This entry tracks a search over biaxial strain in the (100) plane for NiPtSi2 (Pmn2_1). The target is a mean nearest-neighbour distance of 2.345 Å within 0.001 Å, and each run uses SevenNet-l3i5 in SevenNet. Runs can be done at -1.6, -0.8, 0, +0.8 and +1.6 % only.

A first run is made at 0 % and gives 2.353 Å. Result too high at this point. It is known that stretching a crystal usually moves its atoms apart. Following that, −1.6 % was tried and gave 2.341 Å. The target should fall at about −1.07 %, going by a straight line through the last two runs. −0.8 % is the nearest available choice and gives 2.347 Å. Neither −1.6 % nor −0.8 % comes within tolerance of the target, although the two neighbours bracket 2.345 Å. Of the two, −0.8 % is closer, at 2.347 Å. By linear interpolation the target would sit at about −1.07 %.